### Screening crystals of space group P3m1 that contain sulfur by elastic constant C12

Using Stillinger-Weber in LAMMPS, we calculate the elastic constant C12 of 10 crystals of space group P3m1 that contain sulfur one after another until one reaches 32 GPa within 1 GPa.

Earlier calculations report the volume per atom of all candidates, and the table below summarises these values.

```
candidate,volume per atom (Å³)
Hg6TeSe4S,28.432
Cd4HgS5,24.895
Hg6TeSeS4,26.813
Hg6SeS5,25.593
Zn2Hg2TeSe2S,25.793
Zn5HgSe2S4,21.674
Zn5HgTeS5,21.950
Cd8Te4SeS3,29.529
Zn3Hg3Se2S4,23.392
Zn2CdHgSe2S2,23.916
```

The choice follows a trend from earlier results for crystals of space group P3m1 that contain sulfur: those with a larger volume per atom mostly show a lower elastic constant C12.

The search begins with Zn5HgSe2S4, which yields 61 GPa.

The value exceeds the target, and we choose Cd8Te4SeS3, whose volume per atom is larger at 29.529 Å³. It gives 32 GPa.

With this result, the search finds the crystal that matches the target of 32 GPa.